In this exercise we ask at which biaxial strain in the (0001) plane the strain normal to the plane of ZnGeN2 (R-3m) reaches 0.23 %, within 0.04 %. We answer it with PBEsol calculations in ABINIT 10.8.3. Only the settings -1, -0.5, +0.5 and +1 % are open to us, so we work with these.

At +0.5 %, the first calculation gives −0.22 %. The value so far is too low. Since a crystal that is stretched in a plane usually gets thinner across it, the next setting should be −1 %. It gives 0.44 %.

A straight line through the last two runs reaches the target at about −0.52 %. The nearest available setting is −0.5 %, and it gives 0.22 %. This is within the tolerance, so the search ends here.

All of the runs so far are collected in the following table, listed in the order they were made.

| strain (%) | normal strain (%) |
|---|---|
| 0.5 | −0.22 |
| −1 | 0.44 |
| −0.5 | 0.22 |